Sought: the pressure that brings the volume per atom of ZrTiPb2O6 (P4/mmm) to 13.21 Å³, within 0.03 Å³. Each run uses MACE-MPA-0 in MACE 0.3.16. Runs are restricted to 0, 2.5, 5 and 7.5 GPa, and the search is confined to these settings.

Starting at 0 GPa, the result is 13.78 Å³.

It is known that pressure lowers the volume per atom. Because the current value is too high, the next run used 2.5 GPa and obtained 13.57 Å³.

Drawing a straight line through the last two results puts the target near 6.8 GPa. The run at 7.5 GPa, the nearest setting, gives 13.21 Å³.

Since the result is within the tolerance, the search ends.

The table below lists every run described above, in the order in which they were made.

```
pressure (GPa),volume per atom (Å³)
0,13.78
2.5,13.57
7.5,13.21
```